Choosing among crystals of four elements to match a set effective hole mass

The aim is to find a crystal among 11 crystals of four elements whose effective hole mass is 1.7 mₑ, accurate to 0.1 mₑ. Candidates are run one at a time with PBEsol+D3 in SIESTA. Structures were not relaxed in these runs but taken from a prior relaxation with PBEsol.

Earlier calculations give the following band gaps for the candidates.

```
candidate             band gap (eV)
Cs2Pb2Br3Cl3 (P-4m2)           1.61
Zn6Cd2SeS7 (P3m1)              1.42
NaLiAs2Se4 (Cm)                0.53
Cs2Sn2Br3Cl3 (P-4m2)           0.36
LaAl2BiO6 (P4/nbm)             2.88
Al3Ga2Sb4As (R3m)              0.33
MgCdHgSe3 (P3m1)               0.38
CsRbPb2Cl6 (Pmn2_1)            3.15
LiGa2AgS4 (I-42m)              1.57
AlGaInAs3 (Cm)                 0.67
Al3SbAsP (Imm2)                1.01
```

Earlier results for crystals of four elements show that those with a larger band gap mostly have a larger effective hole mass, which guides the choice.

The search begins with MgCdHgSe3, giving 0.1 mₑ.

Too low, then, so we look for a larger band gap and pick CsRbPb2Cl6 (3.15 eV). The result is 1.7 mₑ.

The result meets the target of 1.7 mₑ, so this is the crystal we wanted.